### Selection of crystals of space group Pnnm by maximum zone-centre phonon frequency without LO shift

The question was which of 9 crystals of space group Pnnm had a maximum zone-centre phonon frequency without LO shift of 501.32 cm⁻¹, within 10.00 cm⁻¹. It was answered by r2SCAN calculations in VASP, one candidate after another.

Before the search, the bulk modulus of each candidate was already known from earlier calculations:

\begin{tabular}{lr}
\hline
candidate & bulk modulus (GPa) \\
\hline
RuAs2 & 164.1 \\
RuSb2 & 126.8 \\
OsP2 & 225.4 \\
CaCl2 & 24.9 \\
RuP2 & 201.3 \\
FeSe2 & 125.9 \\
FeS2 & 156.3 \\
FeTe2 & 97.8 \\
FeP2 & 190.7 \\
\hline
\end{tabular}

The choice of the next candidate was guided by earlier results for crystals of space group Pnnm: in these, a higher bulk modulus was mostly found together with a higher maximum zone-centre phonon frequency without LO shift.

FeTe2 was taken as the first candidate. Its maximum zone-centre phonon frequency without LO shift was 269.58 cm⁻¹.

Being too low, this pointed to a crystal with a higher bulk modulus. The choice was OsP2, with 225.4 GPa, and it gave 538.65 cm⁻¹.

A straight line through the last two results put the target at a bulk modulus of about 207.7 GPa. Of the crystals left, RuP2 came nearest (201.3 GPa), and it gave 506.11 cm⁻¹.

This crystal met the target of 501.32 cm⁻¹ and was therefore the one sought.